The question addressed here is which of 13 crystals that contain gallium reaches a longitudinal speed of sound of 5.49 km/s, with a tolerance of 0.10 km/s. It is answered by calculating the longitudinal speed of sound with PET-OMAD-S in UPET 0.3.1, candidate by candidate. Previous calculations give the following values of the mean nearest-neighbour distance for the candidates.

```
candidate	mean nearest-neighbour distance (Å)
Ga4Cu2AsPSe4 (C222)	2.3701
Al3GaB2N6 (Cm)	1.6905
GaAg2BSe3S (P1)	2.1698
GaAlAs2 (P-4m2)	2.4568
Ga6SbAs2P3 (C2)	2.4064
GaP (P4_2/mnm)	2.3366
Ga3InAsN3 (P3m1)	2.0356
GaCu6Sn (Pmm2)	2.5644
Sc2GaAg (P4/mmm)	2.9037
YSc2Ga3N6 (C2/m)	2.1003
Al2GaIn2SbAs4 (Cm)	2.5079
GaIn2P3 (P3m1)	2.4492
GaIn3Te3Se (Cm)	2.9213
```

Among crystals that contain gallium, earlier results indicate that a larger mean nearest-neighbour distance mostly goes with a lower longitudinal speed of sound. The choice of candidates follows this trend.

Calculated first, Al3GaB2N6 gives a longitudinal speed of sound of 8.96 km/s. That is too high, so the next candidate has a larger mean nearest-neighbour distance: GaAlAs2, at 2.4568 Å. It gives 5.04 km/s. From the last two results, a linear estimate suggests a mean nearest-neighbour distance of about 2.3688 Å. The nearest candidate still available is Ga4Cu2AsPSe4, with a mean nearest-neighbour distance of 2.3701 Å. It returns 4.54 km/s. Contrary to expectation, Ga4Cu2AsPSe4 gives a value further from the target. The mean nearest-neighbour distance is evidently not the only factor, and the search proceeds. With the value too low, YSc2Ga3N6 is chosen next for its smaller mean nearest-neighbour distance of 2.1003 Å. The calculation returns 7.36 km/s. The straight line defined by the last two results meets the target at a mean nearest-neighbour distance of approximately 2.2792 Å. The next calculation is therefore for GaP, whose mean nearest-neighbour distance of 2.3366 Å is the closest available, and it gives 5.51 km/s. This lies within the tolerance around the target of 5.49 km/s, so this crystal is the one sought. The search required five runs.